A crystal with a minimum direct gap of 3.742 eV, within 0.100 eV, is sought among 8 films with (0001) faces. One candidate at a time is calculated with PBE in SIESTA.

The mean nearest-neighbour distance of each candidate is known from earlier calculations. The values are listed below.

| candidate | crystal structure | film | mean nearest-neighbour distance (Å) |
|---|---|---|---|
| YOF(0001) | R-3m | 18.8 Å | 2.33 |
| Sc2O3(0001) | P-3m1 | 5.5 Å | 2.13 |
| In2O3(0001) | R-3c | 7.4 Å | 2.11 |
| NaLi2Bi(0001) | – | 8 Å, Na at the surface | 2.87 |
| Si3N4(0001) | P6_3/m | 5.8 Å | 1.68 |
| Li3Bi(0001) | – | 8 Å, Li at the surface | 2.75 |
| Li3Sb(0001) | P6_3/mmc | 16.7 Å | 2.70 |
| SiO2(0001) | P3_221 | 9.1 Å | 1.61 |

Earlier results are available for films with (0001) faces. They show that the minimum direct gap mostly falls as the mean nearest-neighbour distance rises, so a larger mean nearest-neighbour distance points to a smaller minimum direct gap. This guides the selection. The search starts with Si3N4(0001), which gives 2.108 eV. The result is below the target. A smaller mean nearest-neighbour distance is chosen next: SiO2(0001), with 1.61 Å, which gives 3.720 eV. This crystal is the one that was sought. Its value matches the target of 3.742 eV within the tolerance.